**Searching point defects in crystals that contain tantalum for a target substitution energy**

Using SevenNet-l3i5 in SevenNet, we calculate the substitution energy of 11 point defects in crystals that contain tantalum one at a time until one lies within 0.100 eV of 1.024 eV. Earlier calculations give the change in volume per atom for every candidate. These values are collected in the following table.

| candidate | crystal structure | defect | change in volume (%) |
|---|---|---|---|
| TaNbC2 | P-3m1 | Cl-doped, cell of 32 atoms | 2.06 |
| ZrTa6C7 | R-3m | P-doped, cell of 42 atoms | 1.89 |
| Sr2TaGaO6 | I4/m | N-doped, cell of 30 atoms | 0.79 |
| Ta2NbGe6 | C222 | Ti-doped, cell of 36 atoms | 0.00 |
| TaN | NiAs type | C-doped, cell of 36 atoms | 0.30 |
| TaNbN2 | P-6m2 | S-doped, cell of 48 atoms | 1.42 |
| TaVC2 | R-3m | Ti-doped, cell of 28 atoms | −0.85 |
| Ba2TaSnO6 | P4/mmm | In-doped, cell of 40 atoms | −0.33 |
| Ta | bcc | Gd-doped, cell of 32 atoms | 1.33 |
| Ta2Cd2O7 | Fd-3m | Bi-doped, cell of 44 atoms | 0.25 |
| TaNb2CN2 | P-6m2 | Mo-doped, cell of 24 atoms | −0.53 |

For point defects in crystals that contain tantalum, earlier results link a larger change in volume per atom to a higher substitution energy in most cases. The choice of candidates follows this rule.

Starting with Bi-doped Ta2Cd2O7, we get −0.127 eV. We need a higher value and therefore a larger change in volume per atom. The next candidate, Gd-doped Ta (1.33 %), yields 1.972 eV. The last two results, joined by a straight line, point to a change in volume per atom near 0.84 %. Running N-doped Sr2TaGaO6, whose change in volume per atom of 0.79 % is the nearest among those left, gives 4.928 eV. N-doped Sr2TaGaO6 went the wrong way relative to the target. The change in volume per atom does not tell the whole story, so the search continues. We need a lower value and therefore a smaller change in volume per atom. The next candidate, C-doped TaN (0.30 %), yields 1.011 eV. C-doped TaN reaches 1.011 eV, close enough to 1.024 eV, after four runs.